Let's find the thickness of a film with (11-20) faces at which the band gap of MgO (wurtzite) hits 3.71 eV, within 0.01 eV. We use the unnamed code with r2SCAN for each run. The list of possible settings is short: 6.6, 9.9, 13.2 and 16.5 Å. Nothing outside that list can be run.

A first run at 9.9 Å gives 3.79 eV. That is too high, and from one run we can't tell which way to go. So we try 13.2 Å as well, which gives 3.83 eV. That made things worse, which tells us to go the other way. At 6.6 Å we get 3.71 eV. That is within the tolerance, and the search stops after three runs.